### Volume per atom of TiWO5 (Pm) as a function of pressure

The pressure is varied until the calculated volume per atom of TiWO5 (Pm) comes within 0.030 Å³ of 11.459 Å³. All runs use r2SCAN in VASP 6.6.1. The setting can take only the values 0, 2.5, 5 and 7.5 GPa, and no others are available for calculation.

The first run, at 0 GPa, gives 11.961 Å³. At this stage the result was too high. It is known that pressure lowers the volume per atom. Accordingly, the search moved to 5 GPa, where the calculated value was 11.592 Å³. A linear estimate from the last two runs places the target near 6.8 GPa. The closest available setting is 7.5 GPa, which gives 11.438 Å³. This result lies within the tolerance, and the search ended.

In order of execution, the runs were as follows.

| pressure (GPa) | volume per atom (Å³) |
|---|---|
| 0 | 11.961 |
| 5 | 11.592 |
| 7.5 | 11.438 |